# Finding the right pressure for a target lattice parameter b in Ga2B2PN3 (Pmm2)

My question here is simple: what pressure brings the lattice parameter b of Ga2B2PN3 (Pmm2) to 2.879 Å, give or take 0.003 Å? To find out, I ran PBE+D3(BJ) calculations in VASP 6.6.1. The settings available to me were limited to 0, 2, 4, 6 and 8 GPa.

The first calculation, at 2 GPa, comes out at 2.865 Å. So far the value was too low. It is well established that pressure usually shortens the lattice parameters, so the next setting to try was 0 GPa, and it gave 2.881 Å. This is within the tolerance, so the search is over. By interpolation between the runs, 2.879 Å itself lies at about 0.25 GPa.